Crystals of two elements: screening by bulk modulus

This entry looks for a bulk modulus of 24.00 GPa, to within 5.00 GPa, among 10 crystals of two elements, calculating one candidate at a time with PET-OMAD-S in UPET 0.3.1.

Mean nearest-neighbour distances for each candidate, from earlier calculations:

| candidate | structure | mean nearest-neighbour distance (Å) |
|---|---|---|
| SiPb2 | Imm2 | 2.73 |
| B6Bi | R-3m | 1.81 |
| BaI2 | P-62m | 3.51 |
| Be5Pd | F-43m | 2.23 |
| YGe | Cmcm | 2.80 |
| Al3Rh | Cu3Au type | 2.72 |
| W2C | P-31m | 2.10 |
| Si2C | Cm | 1.86 |
| CaH2 | Pnma | 2.27 |
| YC2 | I4/mmm | 1.68 |

Within crystals of two elements, earlier results mostly pair a larger mean nearest-neighbour distance with a lower bulk modulus. The selection follows this.

Starting with YC2, the result is 120.67 GPa. The result lies above the target, so the search moves to a larger mean nearest-neighbour distance. CaH2, at 2.27 Å, gives 47.92 GPa. Too high. Next is Al3Rh, which has a larger mean nearest-neighbour distance (2.72 Å), giving 136.42 GPa. The result for Al3Rh moved away from the target, against the rule of thumb, so mean nearest-neighbour distance is not all that counts. The search goes on. With the value too high, BaI2 comes next for its larger mean nearest-neighbour distance of 3.51 Å, and it gives 23.66 GPa. This is the crystal we were looking for, so the search stops here.